**Searching among crystals that contain oxygen for a prescribed density**

Among 11 crystals that contain oxygen, a crystal with a density of 5.9 g/cm³ within 0.2 g/cm³ is sought. The candidates are calculated one after another with PBEsol in VASP. The following table gives the mean atomic mass of every candidate, which is known in advance.

| candidate | mean atomic mass (u) |
|---|---|
| BaZn3O4 (Cmmm) | 49.7 |
| Na2LiCo3O6 (C2/m) | 27.1 |
| KNaLa2Sn4O12 (I4/mmm) | 50.3 |
| InCuSi2O6 (R3) | 33.1 |
| In2O3 (Fdd2) | 55.5 |
| GaBiO3 (cubic perovskite) | 65.3 |
| VMoSn2O8 (Imm2) | 42.7 |
| Ti3O5 (C2/m) | 27.9 |
| NaLiCrO4 (Cmcm) | 20.8 |
| Sc2O3 (Pbcn) | 27.6 |
| HfTiPb2O6 (Amm2) | 73.7 |

Earlier results indicate that, within crystals that contain oxygen, the density mostly rises with the mean atomic mass: those with a higher mean atomic mass have a higher density. The search was directed on this basis. The first candidate is BaZn3O4, for which a density of 5.4 g/cm³ is obtained. This result is too low, so a crystal with a higher mean atomic mass is taken next: In2O3, with a mean atomic mass of 55.5 u. It gives 7.5 g/cm³. A straight-line estimate through the latest two results gives a mean atomic mass of about 51.1 u. Of the candidates not yet calculated, KNaLa2Sn4O12 lies nearest, at 50.3 u, and yields 6.3 g/cm³. After three runs, the search was concluded without a match. A mean atomic mass between 49.7 u and 50.3 u is indicated for the sought crystal by the guiding rule and the data collected, but no untried candidate lies within that range. The nearest result was that of KNaLa2Sn4O12, 6.3 g/cm³.